### Worked example: which pressure yields the wanted lattice parameter a for AlGa2InSb4 (Cm)

Our target is a lattice parameter a of 14.5847 Å for AlGa2InSb4 (Cm), with a tolerance of 0.0200 Å. The quantity to vary is the pressure. Calculations are done with PBEsol in Quantum ESPRESSO. The allowed settings are 0, 1.5, 3, 4.5 and 6 GPa, and no others.

Step 1: run at 3 GPa. The value is 14.3429 Å. The value so far is too low. We know that pressure usually shortens the lattice parameters. This tells us which side to search. The next setting is 1.5 GPa, and it gives 14.4581 Å. We draw a straight line through the last two results. It meets the target near −0.1 GPa. We run at 0 GPa, the closest setting, and get 14.5956 Å. This is within the tolerance. The search ends here.